### Dependence of the volume per atom of Na3SbSeS3 (R3m) on biaxial strain in the (0001) plane

Calculations with r2SCAN in the unnamed code are used to find the biaxial strain in the (0001) plane at which Na3SbSeS3 (R3m) attains a volume per atom of 23.606 Å³, to within 0.030 Å³. Calculations are available only at the settings -2.25, -1.5, -0.75 and 0 %.

Starting at 0 %, the calculation returns 24.041 Å³.

The value obtained so far is too high. Since stretching a crystal usually gives it more volume, the next run uses -1.5 %, which gives 23.618 Å³. The result therefore matches the target of 23.606 Å³ within the tolerance, and no further runs are needed.